The aim was to find which of 13 films with (100) faces had an ionisation energy of 4.80 eV, within 0.20 eV. The ionisation energy was calculated for one candidate at a time with PBE+D3(BJ) in CP2K 2026.2. Relaxed structures were taken from prior PBEsol calculations.

For each candidate, the band gap from earlier calculations is given here.

```json
[
  {"candidate": "Mg2Sn3O8(100)", "crystal structure": "C2/m", "film": "14.8 Å", "band gap (eV)": 2.34},
  {"candidate": "Ga3Sb2As(100)", "crystal structure": "I-4m2", "film": "8.4 Å", "band gap (eV)": 0.44},
  {"candidate": "AlGa4P5(100)", "crystal structure": "I-4m2", "film": "5.8 Å", "band gap (eV)": 0.39},
  {"candidate": "SiGeO4(100)", "crystal structure": "Pmn2_1", "film": "8.3 Å", "band gap (eV)": 1.07},
  {"candidate": "KAgTe(100)", "crystal structure": "P4/nmm", "film": "11.8 Å", "band gap (eV)": 0.68},
  {"candidate": "GeO2(100)", "crystal structure": "rutile", "film": "8.9 Å", "band gap (eV)": 2.20},
  {"candidate": "Sr2Li2TeC(100)", "crystal structure": "Pmn2_1", "film": "8.2 Å", "band gap (eV)": 0.30},
  {"candidate": "Na3LiAgBr2Cl3(100)", "crystal structure": "Imm2", "film": "7.9 Å", "band gap (eV)": 2.39},
  {"candidate": "SnSiO4(100)", "crystal structure": "I-4", "film": "10.5 Å", "band gap (eV)": 2.57},
  {"candidate": "Ge2Sn(100)", "crystal structure": "C2/m", "film": "6.3 Å, H-capped", "band gap (eV)": 0.84},
  {"candidate": "Ga2InAs3(100)", "crystal structure": "Imm2", "film": "10.2 Å", "band gap (eV)": 0.79},
  {"candidate": "Zn2HgSe3(100)", "crystal structure": "Imm2", "film": "8.2 Å", "band gap (eV)": 1.34},
  {"candidate": "AlGa4AsP4(100)", "crystal structure": "Imm2", "film": "3.9 Å", "band gap (eV)": 1.78}
]
```

For films with (100) faces, earlier results indicated that the ionisation energy is mostly higher where the band gap is larger. This was used to pick candidates. The search began with Sr2Li2TeC(100), whose ionisation energy came out as 2.32 eV. To raise the value, a larger band gap was needed. Zn2HgSe3(100), with a band gap of 1.34 eV, came next and gave 5.53 eV. From the last two results, a straight line pointed to a band gap of about 1.10 eV. The remaining crystal closest to this was SiGeO4(100), with 1.07 eV. Its result was 6.87 eV. The result for SiGeO4(100) moved away from the target, against the rule of thumb, so the band gap was not all that mattered. The search continued. Being too high, this pointed to a crystal with a smaller band gap. The choice was Ga3Sb2As(100), with 0.44 eV, and it gave 4.50 eV. Since the value was too low, KAgTe(100) was calculated next, as its band gap of 0.68 eV was larger. The result was 3.27 eV. Against expectation from the band gap, the result for KAgTe(100) moved away from the target. The search continued with other candidates. Being too low, this pointed to a crystal with a larger band gap. The choice was Ge2Sn(100), with 0.84 eV, and it gave 4.72 eV. This crystal met the target of 4.80 eV and was therefore the one sought.